Matching a wanted minimum direct gap within single layers

The task is to find which of 11 single layers reaches a minimum direct gap of 0.9 eV ±0.1 eV. Candidates are run one by one with PBE+D3 in CP2K.

The mean nearest-neighbour distance of every candidate is already known from previous calculations:

| candidate | mean nearest-neighbour distance (Å) |
|---|---|
| SnS2 | 2.6118 |
| BiSbSe3 | 2.8605 |
| In2SeS | 2.6118 |
| MgZnCl4 | 2.4940 |
| GaInTeSe | 2.6518 |
| PbO | 2.2792 |
| In2TeSe | 2.7695 |
| Ga2SeS | 2.4207 |
| Bi3SbTe6 | 3.0883 |
| Al2SeS | 2.3925 |
| As | 2.4984 |

Among single layers, those with a larger mean nearest-neighbour distance have mostly had a smaller minimum direct gap in earlier results. That guides which candidate to try. I started with In2SeS. Its minimum direct gap comes out as 1.7 eV. Above the target. A larger mean nearest-neighbour distance is tried with In2TeSe (2.7695 Å), which gives 1.2 eV. Linear estimate: the target sits at a mean nearest-neighbour distance near 2.8641 Å. Of the remaining candidates, BiSbSe3 (2.8605 Å) is closest, giving 1.0 eV. So this one matches 0.9 eV, and the search ends here.